# Searching crystals of space group Immm for a target static permittivity

In this example we had 12 crystals of space group Immm and wanted to find one with a static permittivity of 48.23, within 1.00. We calculated the static permittivity with r2SCAN in the unnamed code, one candidate at a time. Earlier calculations had given us the minimum direct gap for each candidate. The table below lists them.

```
candidate  minimum direct gap (eV)
Hf3PbO8                        1.9
Zr3SnO8                        3.2
SrMg2O3                        4.1
Ge3SnO8                        2.1
Hf3SnO8                        3.4
Hf3SiO8                        3.3
HfTiGe2O8                      2.0
YSc2In2N5                      1.6
SrZn2O3                        2.5
Mg2SnS3                        1.3
Sc2InN3                        2.1
LiC                            4.0
```

Among crystals of space group Immm, a larger minimum direct gap had mostly gone together with a lower static permittivity in earlier results. This pattern helped us decide which candidate to try.

1. As the first candidate we took HfTiGe2O8. The result was 33.10.
2. Too low. We moved to a crystal with a smaller minimum direct gap and chose Mg2SnS3, at 1.3 eV. Its result was 69.11.
3. Using a linear estimate from the last two results, we expected the target at a minimum direct gap of about 1.7 eV. Among the remaining candidates, YSc2In2N5 was nearest, at 1.6 eV. It gave 47.67.

Since this matched the target of 48.23 closely enough, we had found the crystal we wanted.